**Identifying a crystal with the target minimum direct gap among crystals of space group Cm**

Among 13 crystals of space group Cm, we look for one with a minimum direct gap of 1.04 eV within 0.08 eV, calculating candidates one at a time with PBE in ABINIT. Known values of mean atomic mass for the candidates are given below.

```
candidate,mean atomic mass (u)
AlInO3,38
Mg3ZnS4,33
Ti4SN4O,30
AlGa6As5P2,63
ScAlIn2N4,45
AlGa3As2P2,56
YAlInN3,45
MgCd7Te5Se3,105
Si11Ge,32
Mg3ZnSe4,57
Mg3ZnO4,25
Sc2AlGaO6,28
MgZnO2,30
```

The choice uses the trend found earlier for crystals of space group Cm: a higher mean atomic mass mostly comes with a smaller minimum direct gap.

We start with Mg3ZnO4, whose minimum direct gap comes out as 2.56 eV. Since the result is too high, we turn to a higher mean atomic mass and take AlGa6As5P2 (63 u). It gives 0.70 eV. A straight line through the last two results puts the target at a mean atomic mass of about 56 u. Of those left, AlGa3As2P2 (56 u) comes nearest and gives 1.03 eV. This result is within tolerance of the target, so this is the crystal sought.